### Finding the shear strain between [11-20] and [1-100] at which La2O3 (P-3m1) reaches a target mean nearest-neighbour distance

At which shear strain between [11-20] and [1-100] does the mean nearest-neighbour distance of La2O3 (P-3m1) reach 2.406 Å, within 0.001 Å? Calculations with PBEsol in Quantum ESPRESSO 7.5 answer this. Runs can only be done at 0, +1.8, +3.6 and +5.4 %. Nothing in between is available.

The search begins at 0 %, with a result of 2.416 Å. With the first run at an extreme setting giving too high a value, there was only one way to go, and +1.8 % was run next, giving 2.411 Å.

The linear estimate from the last two runs puts the target near +3.6 %. We run at +3.6 %, the closest setting, and obtain 2.406 Å. The target of 2.406 Å is met within the tolerance, and the search finishes after three runs.